We are looking for a crystal with a band gap of 1.19 eV, give or take 0.03 eV, among 11 crystals that contain tin. Each candidate is calculated in turn with B3PW91, using VASP. The crystal structures had been relaxed beforehand with r2SCAN. Known values of mean atomic mass for all candidates:

```
candidate     structure  mean atomic mass (u)
Ag2HgSnSe2S2       Amm2                    95
CdAg2SnSe2S2       Fmm2                    84
Cu2ZnSnSe4        I-42m                    78
Cu2ZnSnS4           I-4                    55
Ag2HgSnSe2S2       Fmm2                    95
Cu2ZnSnS4         I-42m                    55
CdCu2SnTe4        I-42m                   109
Ag2HgSnSe2S2         Cm                    95
Cu2ZnSnSe4          I-4                    78
SiGeSn2O8         I-4m2                    39
Ag2HgSnSe2S2         C2                    95
```

The choice is steered by earlier results for crystals that contain tin, in which mean atomic mass and band gap mostly move in opposite directions, a higher mean atomic mass going with a smaller band gap. A first run on Ag2HgSnSe2S2 (Cm) returns a band gap of 0.97 eV. The value falls short, so we pick CdAg2SnSe2S2, with a lower mean atomic mass of 84 u. Result: 1.20 eV. That matches the target of 1.19 eV. Search closed after two runs.